For InSb (wurtzite) we are looking for the strain along [0001] under uniaxial stress that gives a volume per atom of 35.08 Å³, with a tolerance of 0.04 Å³. The calculations use HSE12s in VASP 6.6.1. The settings we can run are -2.4, -1.2, 0 and +1.2 %, and those are the only ones available to us.

The first run is at 0 %, and it gives 34.88 Å³.

The result is too low. It helps to recall that stretching a crystal usually gives it more volume. Following that, we try +1.2 %, which gives 35.11 Å³. That is within the tolerance of the target, so the search ends here.